Tuning the volume per atom of Si (diamond): a search over strain along [111] under uniaxial stress

The volume per atom of Si (diamond) is calculated at several values of strain along [111] under uniaxial stress with PBEsol in Quantum ESPRESSO, until it reaches 20.182 Å³ to within 0.020 Å³. Results can only be obtained for -0.75, 0, +0.75 and +1.5 %.

Starting at −0.75 %, the result is 19.932 Å³. At this stage the result is too low. It is known that stretching a crystal usually gives it more volume, so the search moved to +0.75 %, which gave 20.121 Å³.

A linear estimate from the last two runs puts the target at roughly +1.23 %. The closest setting available is +1.5 %, and it gives 20.217 Å³. The target of 20.182 Å³ falls between the results of two adjacent settings, +0.75 % and +1.5 %, and no available setting lies between these. Neither result is within the tolerance. The best available is +1.5 %, giving 20.217 Å³, and a straight-line estimate places the target near +1.23 %.